Using PBEsol in GPAW 26.7.0, we search for the biaxial strain in the (0001) plane that gives Ge3N4 (P6_3/m) a volume per atom of 12.2 Å³, within 0.1 Å³. The choice is limited to -4.5, -3, -1.5 and 0 %, because runs were possible only at these settings.

At 0 %, the first calculation gives 12.6 Å³.

Up to this point the value was too high. It is known that stretching a crystal usually gives it more volume, so the search moved to -1.5 % and obtained 12.3 Å³.

The difference from the target is within the tolerance, and the search was complete after two runs.